Determination of the biaxial strain in the (001) plane at which TaVO5 (Pmc2_1) attains a target minimum direct gap

For TaVO5 (Pmc2_1), the biaxial strain in the (001) plane giving a minimum direct gap of 1.634 eV, with a tolerance of 0.020 eV, was searched for. The calculations were carried out at the PBEsol level using Quantum ESPRESSO 7.5. No runs can be carried out except at 0, +1.5, +3 and +4.5 %.

Initially, 0 % was used, and 1.938 eV was obtained. A value above the target was obtained in the first run, which used a setting at one end of the range. The search is therefore continued on the one remaining side, with +3 %. The result is 1.722 eV. Drawing a straight line through the last two points yields about +4.2 % for the target. The next run was therefore performed at +4.5 %, giving 1.626 eV. The tolerance is met, and the search is concluded with three runs in total.

The complete sequence of runs is given in the following table.

```
strain (%)	minimum direct gap (eV)
0	1.938
3	1.722
4.5	1.626
```